Among 8 sheets that contain niobium, we look for one whose in-plane Young's modulus comes to 39.2 N/m within 2.0 N/m, calculating the in-plane Young's modulus with PBEsol in VASP for one candidate after another.

The table below gives the mean nearest-neighbour distance of every candidate, taken from earlier calculations.

| candidate | mean nearest-neighbour distance (Å) |
|---|---|
| NbAsSe4 | 2.53 |
| NbSeS | 2.50 |
| NbS2Br2 | 2.38 |
| NbSbC2 | 2.09 |
| NbTe2 | 2.79 |
| NbS2Cl2 | 2.31 |
| NbS2I2 | 2.47 |
| NbMoTe4 | 2.73 |

Earlier results for sheets that contain niobium show that those with a larger mean nearest-neighbour distance mostly have a lower in-plane Young's modulus. This guides the choice among the candidates.

For the first candidate, NbS2Br2, the in-plane Young's modulus is found to be 47.4 N/m.

To bring the result down, a crystal with a larger mean nearest-neighbour distance is chosen, namely NbS2I2 at 2.47 Å, and it yields 40.5 N/m.

The value lies within the tolerance, so this is the crystal the search was meant to find.